Density of Hf3Ni2Si3 (Cmcm) as a function of biaxial strain in the (001) plane

At what biaxial strain in the (001) plane does the density of Hf3Ni2Si3 (Cmcm) equal 10.517 g/cm³ to within 0.020 g/cm³? This is determined by PBEsol calculations in SIESTA 5.4.2. Runs can be performed at -3, -2, -1 and 0 %, and at no other setting.

A first calculation at 0 % returns 10.244 g/cm³.

The setting -2 % is chosen next, since the value so far is too low and stretching a crystal usually lowers its density. The calculation at -2 % gives 10.508 g/cm³. The result lies within the tolerance, so the search ends here.